For Sr3CdSiGe4 (Cm), the aim is a density of 5.64 g/cm³, within 0.03 g/cm³, and the quantity to be varied is the share of Sr replaced by Ba. The calculations were carried out at the PBEsol level in VASP 6.6.1. Calculations are, however, available only at 0, 33.3, 66.7 and 100 %, so the answer must be drawn from these settings alone.

Starting at 33.3 %, one obtains 5.42 g/cm³. The result lies below the target, but one run cannot indicate the direction to move. A second run at 100 % gives 5.82 g/cm³. Taking the last two results to lie on a straight line gives an estimate of about 70 %, and the run is made at the nearest available setting, 66.7 %. It gives 5.65 g/cm³. The target of 5.64 g/cm³ is thereby met to within the tolerance, and the search stops here.